Runs with PBE+D3(BJ) in VASP search for the share of Se replaced by Br that brings the distance to the site's neighbours of Se (P3_121) to 2.9044 Å, within 0.0200 Å. At 0, 3.7, 5.56 and 11.11 % a run is possible, and at no other setting.

Run one: 0 %, giving 2.4445 Å.

Already at an end of the range, the first run gave a value that is too low. That leaves settings on one side only. Next is 3.7 %, which gives 2.6945 Å.

By a linear estimate, the target lies near 6.8 %. The next run uses the nearest setting, 5.56 %, and returns 2.7205 Å.

The change helped but did not suffice. At 11.11 %, further along, the value is 2.9056 Å.

Here the search ends, since the result is within the tolerance.

Interpolation between the runs puts exactly 2.9044 Å at roughly 11.07 %.